Finding the biaxial strain in the (0001) plane at which SiGe (wurtzite) reaches a target mean nearest-neighbour distance

We search for the biaxial strain in the (0001) plane at which the mean nearest-neighbour distance of SiGe (wurtzite) equals 2.4478 Å within 0.0010 Å, using PBE in VASP. Runs can only be done at 0, +1.2, +2.4 and +3.6 %. Nothing in between is available.

The search begins at 0 %, with a result of 2.4262 Å.

We know that stretching a crystal usually moves its atoms apart. With the value so far too low, the next setting to try is +1.2 %. It gives 2.4472 Å. This lies within the tolerance, and the search ends.